Calculations with PET-OMat-S+D3(BJ) in UPET are used to find the strain along [100] under uniaxial stress at which the uniaxial stress of AuBr (P4_2/ncm) equals 0.24 GPa to within 0.02 GPa. Only the settings -2, -1, +1 and +2 % were available for the runs.

A first run is made at -1 % and gives -0.17 GPa. It is known that more stretching needs more tensile stress. With the present value too low, the next run therefore uses +1 %, which yields 0.16 GPa.

Although the last step moved toward the target, it fell short, and +2 % is tried next, giving 0.28 GPa. Between the neighbouring settings +1 % and +2 %, the results bracket the target of 0.24 GPa without either falling inside the tolerance. The search therefore finds no suitable setting. Closest is +2 %, which gives 0.28 GPa, and a straight line between the two results meets the target at about +1.7 %.